The aim of this part was to find the biaxial strain in the (010) plane at which the maximum zone-centre phonon frequency without LO shift of WMo (Cmmm) reached 236.7 cm⁻¹, within 1.0 cm⁻¹. To answer this, calculations were run with PBE in VASP. The only settings at which runs could be carried out were -1.5, -0.75, 0, +0.75 and +1.5 %.

I started at 0 %, which gave 242.1 cm⁻¹. The value was above the target. Since one run could not show the direction, a second run was made at -0.75 %, which gave 247.1 cm⁻¹. A linear estimate based on the last two runs gave about +0.81 %. The run at the nearest available setting, +0.75 %, gave 237.1 cm⁻¹. This was within the tolerance of the target, so the search ended.